At which biaxial strain in the (0001) plane does the minimum direct gap of Al2GaN3 (P3m1) reach 3.058 eV, within 0.005 eV? Calculations with PBEsol in VASP are used to find it. Runs are possible at -3, -2, -1 and 0 % only.

Starting at 0 % gives 2.953 eV. The value from the first run, taken at a range limit, is under the target. The search continues on the one open side with -1 %, which gives 3.009 eV. A linear estimate from the last two runs puts the target near -1.9 %. The next run is at -2 %, the closest setting available, and gives 3.045 eV.

Not yet far enough. The search continues to -3 %, where the result is 3.060 eV. This is within the tolerance, and the search ends after four runs. Exactly 3.058 eV corresponds to roughly -2.87 %, interpolated between the runs.